### Finding the biaxial strain in the (010) plane that gives Ba2SrTi3O9 (Cmm2) the wanted minimum direct gap

The question is at which biaxial strain in the (010) plane the minimum direct gap of Ba2SrTi3O9 (Cmm2) reaches 1.769 eV, within 0.020 eV. I answer it with PBEsol calculations in VASP. For this check, calculations are possible at -3.6, -2.4, -1.2 and 0 % only, and I cannot add intermediate settings.

The first run, at -3.6 %, gives 1.647 eV.

I began at one end of the available settings. The value was too low, so the only settings left to try were on one side, and I continued with -2.4 %. It gave 1.755 eV.

This value is acceptable, and I stopped the search.